To find where the mean nearest-neighbour distance of Cu3Au (Cu3Au type) equals 2.630 Å within 0.001 Å, we vary the biaxial strain in the (001) plane and calculate each setting with PET-MAD-S 1.6 in UPET 0.3.1. We compute this quantity only at 0, +1.2, +2.4 and +3.6 %.

We start at +2.4 % and obtain 2.637 Å. Being too high, this result needs a second run to indicate the direction. At +3.6 %, we obtain 2.630 Å. This result lies within the tolerance, and the search ends.